At which strain along [100] under uniaxial stress does the band gap of HgO (Pnma) reach 1.102 eV, within 0.006 eV? Calculations with LDA (VWN) in FLEUR are used to answer this question. The geometries were not optimised in these calculations but taken from an earlier relaxation with r2SCAN+D3(BJ). Calculations are available only at the following settings: -1.5, -0.75, 0, +0.75 and +1.5 %.

The search begins at +0.75 %, where the result is 1.046 eV. The result is too low. To learn which way the value moves, a second calculation is made at 0 %, which returns 1.070 eV. On a linear estimate from the last two runs, the target lies near -1.00 %. The nearest setting on offer is -0.75 %, with a result of 1.100 eV. The search is complete after three runs: at -0.75 % the value is 1.100 eV, within the tolerance.